For GaNi2Bi (Pmn2_1), we look for the strain along [001] under uniaxial stress that gives a volume per atom of 16.47 Å³, accepting a deviation of 0.01 Å³. The runs are done with SIESTA at the PBE level. The runs can only be carried out at the following settings: -1.5, -0.75, 0, +0.75 and +1.5 %.

The starting point is +0.75 %, with a result of 16.57 Å³. Known from physics: stretching a crystal usually gives it more volume. With the current value too high, the search moves to 0 % and obtains 16.54 Å³. From a linear estimate through the two most recent runs, the target should lie at about −1.75 %. The next run is at −1.5 %, the nearest available setting, and gives 16.48 Å³. The target is reached within the tolerance after three runs, and the search is complete.